## Biaxial strain in the (110) plane required for a target volume per atom in Al7Pt3 (Im-3m)

At which biaxial strain in the (110) plane does the volume per atom of Al7Pt3 (Im-3m) reach 16.4 Å³, within 0.1 Å³? This is answered with PET-MAD-S 1.6 calculations in UPET 0.3.1. Runs are available only at -3, -2, -1 and 0 %.

Starting at -1 %, the calculation gives 16.8 Å³.

Current result: too high. Because stretching a crystal usually gives it more volume, the search moves to -3 %. Result: 16.4 Å³.

The result lies within tolerance. Total: two runs.